For TaC (rock salt), we search for the thickness of a film with (110) faces that brings the surface energy to 3.287 J/m², within 0.006 J/m². Each run uses PBE in ABINIT 10.8.3. Only the settings 4.8, 7.9, 11.1 and 14.3 Å are available for a run, and the search stays within them.

At 7.9 Å, the first calculation yields 3.338 J/m². This is too high, and a single run does not show which way to go. A second run at 4.8 Å gives 3.427 J/m². The direction is wrong, so we switch sides and calculate at 11.1 Å. The result is 3.283 J/m². The result falls within the tolerance, which completes the search.

The next table sums up the runs in the order in which the text describes them.

```
thickness (Å)	surface energy (J/m²)
7.9	3.338
4.8	3.427
11.1	3.283
```